I was looking for one among 13 crystals that contain antimony with a longitudinal speed of sound of 4.76 km/s, to within 0.10 km/s. Each candidate was calculated in turn in the unnamed code using PBEsol.

Values of volume per atom for all candidates were available from earlier calculations, as follows:

```
candidate      structure  volume per atom (Å³)
SrEuMg4Sb4          P2/m                29.009
AlGa3InSb5           R3m                29.875
AlGa2In3Sb4P2         C2                28.393
AlIn4Sb5              Cm                33.446
Ga2SbAsN2           P3m1                17.091
In4GeSb2Se         I-42m                31.965
AlGa2In3Sb6         C222                31.620
SrLi2CdSb2        Pmc2_1                25.272
Al4Ga2Sb3AsP2         Pm                24.832
SnSb           rock salt                28.197
TaSbO5                Pm                13.736
MgBiSbO6          P4_2nm                12.057
AlGa2SbAs2          P3m1                24.674
```

I relied on a trend seen in earlier results for crystals that contain antimony: a larger volume per atom mostly came with a lower longitudinal speed of sound. First I calculated In4GeSb2Se. Its longitudinal speed of sound was 3.56 km/s. Since the value was too low, I went for AlGa2SbAs2, with a smaller volume per atom of 24.674 Å³. It came out at 4.67 km/s. With this crystal inside the tolerance, the search was complete after two runs.